Finding the strain along [1-100] under uniaxial stress at which ZnS (R3m) reaches the wanted mean nearest-neighbour distance

I wanted to find the strain along [1-100] under uniaxial stress at which ZnS (R3m) has a mean nearest-neighbour distance of 2.3526 Å (tolerance 0.0004 Å), so I ran SevenNet 0.13.0 with SevenNet-0 at several settings. The settings available to me are -1, -0.5, 0, +0.5 and +1 %, and nothing in between.

My first run, at 0 %, gave 2.3599 Å. The value so far was too high. Since stretching a crystal usually moves its atoms apart, I knew which side to go to, and the next run at -1 % gave 2.3528 Å. Close enough to the target, so I stopped here.